**Finding the biaxial strain in the (001) plane that gives MoSiGe (P4/mmm) a target volume per atom**

For MoSiGe (P4/mmm), the biaxial strain in the (001) plane is changed until the volume per atom comes to 15.00 Å³, within 0.03 Å³. Method: PBE. Program: CP2K 2026.2. Runs are available only at -0.75, 0, +0.75 and +1.5 %.

The search starts at -0.75 %. The result is 14.46 Å³. The value so far is too low. Since stretching a crystal usually gives it more volume, the next setting is 0 %. It gives 14.64 Å³. A linear estimate from the last two runs puts the target at about +1.50 %. The next run is at +1.5 %, the nearest setting. Result: 14.99 Å³. This is within the tolerance. The search ends.